Selecting a crystal with a prescribed ionisation energy from films that contain aluminium

Which of 12 films that contain aluminium has an ionisation energy of 5.831 eV, within 0.060 eV? The ionisation energy is calculated with LDA in GPAW for one candidate at a time. Earlier calculations give the band gap of each candidate, listed in the following table.

| candidate | crystal structure | film | band gap (eV) |
|---|---|---|---|
| GaAl3As4(010) | Cm | 4.0 Å | 1.91 |
| Al3GaSbAs3(010) | Cm | 10.2 Å | 0.59 |
| AlInAsP(11-20) | R3m | 4.1 Å | 1.75 |
| AlInO3(11-20) | R3c | 10.2 Å | 1.92 |
| Ga3AlAs4(010) | Cm | 7.9 Å | 1.39 |
| ScAlN2(11-20) | P-6m2 | 5.2 Å | 1.02 |
| Al3Sb2As(010) | Imm2 | 12.7 Å | 0.61 |
| AlN(10-10) | wurtzite | 8.0 Å | 2.63 |
| AlGa2In2As5(010) | Cm | 8.2 Å | 0.97 |
| AlIn3As4(010) | Cm | 4.2 Å | 1.51 |
| AlInCu2O4(010) | C2/m | 4.5 Å | 0.49 |
| AlBAs2(11-20) | R3m | 5.5 Å | 0.45 |

Among films that contain aluminium, a larger band gap mostly goes with a higher ionisation energy, according to earlier results. The search makes use of this. Starting with ScAlN2(11-20), the ionisation energy is found to be 3.870 eV. To raise the value, the next candidate is AlN(10-10), with a larger band gap of 2.63 eV. Its result is 5.899 eV. To bring the value down, the next candidate is AlInO3(11-20), with a smaller band gap of 1.92 eV. Its result is 6.877 eV. Contrary to the rule of thumb, AlInO3(11-20) lies further from the target than the previous candidate. Other factors besides the band gap evidently matter, and the search goes on. Because the result is too high, Ga3AlAs4(010) is calculated next. Its band gap of 1.39 eV is smaller, and it yields 5.482 eV. The last two results, joined by a straight line, point to a band gap of about 1.52 eV. AlIn3As4(010), with 1.51 eV, is the closest remaining candidate and gives 5.399 eV. The value for AlIn3As4(010) departs from the expected trend and moves away from the target. This shows that the band gap is not the sole influence. The search continues. To raise the value, the next candidate is GaAl3As4(010), with a larger band gap of 1.91 eV. Its result is 5.872 eV. This is the crystal that was looked for, and the search ends.